Question: at which biaxial strain in the (111) plane does the volume per atom of AlCo (CsCl type) reach 11.505 Å³, within 0.020 Å³? The answer is obtained from PET-MAD-S 1.6 calculations in UPET. Calculations are available only at 0, +0.75, +1.5 and +2.25 %.

Run 1: 0 %, result 11.217 Å³. It is known that stretching a crystal usually gives it more volume. As the value so far is too low, the search continued with +0.75 %. The result was 11.363 Å³. A straight line through the last two runs reaches the target at about +1.48 %. The nearest available setting is +1.5 %, which gives 11.512 Å³. This satisfies the tolerance for the target value 11.505 Å³, and the search ends after three runs.